I want to find, among 8 crystals of space group P3m1 that contain nitrogen, one with a band gap of 3.41 eV, within 0.10 eV. I compute the candidates one after another with HSE06 in VASP 6.6.1. The crystal structures were relaxed beforehand with PBEsol. The candidates and their known mean atomic masses:

| candidate | mean atomic mass (u) |
|---|---|
| ScGaInN3 | 45.25 |
| AlGaAsN | 46.41 |
| Al2In4Sb3N3 | 76.71 |
| AlIn2P2N | 55.43 |
| InBPN | 42.65 |
| YAl3N4 | 28.23 |
| AlGaSbN | 58.12 |
| Al4Ga2P5N | 34.69 |

In earlier results for crystals of space group P3m1 that contain nitrogen, the ones with a higher mean atomic mass have mostly shown a smaller band gap. This guides which candidate I try next.

1. For the first candidate, Al2In4Sb3N3, the result is 0.00 eV.
2. Since the result falls short of the target, I choose InBPN, with a lower mean atomic mass of 42.65 u. It yields 0.72 eV.
3. Too low. The next candidate has a lower mean atomic mass: YAl3N4 (28.23 u). The result is 3.47 eV.

This crystal is the one I was looking for, so the search ends here.